Searching sheets that contain tellurium for a given interlayer binding energy

Which of these 16 sheets that contain tellurium reaches an interlayer binding energy of 0.43 J/m², within 0.01 J/m²? Candidates are calculated singly with r2SCAN+D3(BJ) in VASP. Start from layer spacing, known for each candidate from earlier calculations.

```
candidate                           form  layer spacing (Å)
ZnSnTe2          turned 180°, Te over Te               9.18
Ga2TeSe       parallel, Te over a hollow               8.25
BiSbTeSe2           parallel, Se over Se              10.89
WTeS        turned 180°, S over a hollow               6.76
MoTeS               parallel, Te over Mo               6.67
SnTeS               parallel, Te over Te               6.35
BiSbTe2Se        turned 180°, Te over Sb              10.32
Sb2TeSe2            parallel, Se over Se              10.79
Bi2TeSe2            parallel, Se over Te               9.96
ScSbTe3          turned 180°, Te over Te              11.07
Ti2PTe2              parallel, Te over P               9.67
HfTeSe              parallel, Se over Se               6.52
GaInTe2       parallel, Te over a hollow               8.74
NbTeSe     turned 180°, Se over a hollow               6.60
HgPbTe2             parallel, Te over Te               9.39
Bi2Te2S          turned 180°, Te over Te              11.08
```

Use the trend found earlier for sheets that contain tellurium: a larger layer spacing mostly means a lower interlayer binding energy. Calculating BiSbTeSe2 first yields an interlayer binding energy of 0.18 J/m². Too low, so the next pick has a smaller layer spacing: MoTeS, 6.67 Å, giving 0.43 J/m². This is the one looked for. It agrees with 0.43 J/m² within the tolerance.